### Band gap across films that contain zinc

Among 9 films that contain zinc, I searched for one with a band gap of 1.528 eV, within 0.090 eV. The calculations used PBE in GPAW, one candidate per run.

The mean nearest-neighbour distance of every candidate is already known from earlier calculations. I have listed them below.

```
candidate	crystal structure	film	mean nearest-neighbour distance (Å)
ZnAuGe2(100)	Pmn2_1	8.0 Å	2.5828
ZnHgTeSe(11-20)	R3m	4.4 Å	2.5332
ZnSiN2(010)	Pna2_1	12.6 Å	1.8025
SrZn2As2(11-20)	P-3m1	4.3 Å	2.5979
MgZnAg(001)	–	10 Å, Ag at the surface	2.8325
Mg2ZnO3(001)	Immm	18.1 Å	2.0886
ZnS(110)	zinc blende	15.4 Å	2.3231
ZnAg2(0001)	–	7 Å, Ag at the surface	2.6325
CaZn2As2(11-20)	P-3m1	4.2 Å	2.5664
```

For films that contain zinc, earlier results link the two properties in opposite directions. Those with a larger mean nearest-neighbour distance mostly have a smaller band gap. I picked candidates on that basis.

The first candidate is SrZn2As2(11-20). Its band gap comes out as 1.327 eV.

This falls short. ZnHgTeSe(11-20) has a smaller mean nearest-neighbour distance, 2.5332 Å, so I tried it next. It gives 1.754 eV.

A straight line through the last two points suggests a mean nearest-neighbour distance of about 2.5674 Å. So I took CaZn2As2(11-20), at 2.5664 Å, the closest remaining match. That gives 1.501 eV.

That matches the target of 1.528 eV. The search ends with this crystal, after three runs.